For TiIr3O8 (C2/m), we are looking for the strain along [010] under uniaxial stress that gives a density of 9.54 g/cm³ within 0.01 g/cm³. Each run is a PBE calculation in SIESTA 5.4.2. The available settings are 0, +1.2, +2.4 and +3.6 %, and nothing in between can be run.

The first run, at 0 %, gives 9.57 g/cm³.

Our current value is too high, and stretching a crystal usually lowers its density. That tells us which side to search, so the next setting was +2.4 %, giving 9.51 g/cm³.

A straight line through the last two runs reaches the target at about +1.2 %. The nearest setting we can use is +1.2 %, which gives 9.54 g/cm³.

This meets the target of 9.54 g/cm³ within the tolerance, and the search is finished.